We searched for the biaxial strain in the (001) plane at which GeSnTeSe (Pm) had a density of 5.916 g/cm³, allowing a deviation of 0.030 g/cm³. All runs used r2SCAN+rVV10 in VASP. We restricted ourselves to -3, -1.5, 0, +1.5 and +3 %, because no calculations could be carried out at any other setting.

We started at -1.5 % and got 6.053 g/cm³. At this point the value was too high. We knew that stretching a crystal usually lowers its density, so we chose +1.5 % as the next setting, on the side that this pointed to. It gave 5.774 g/cm³.

We drew a straight line through the last two results. It crossed the target at about 0.0 %, so we ran the nearest available setting, 0 %, and got 5.908 g/cm³. This was close enough. The setting 0 % gave 5.908 g/cm³, and the search was finished after three runs.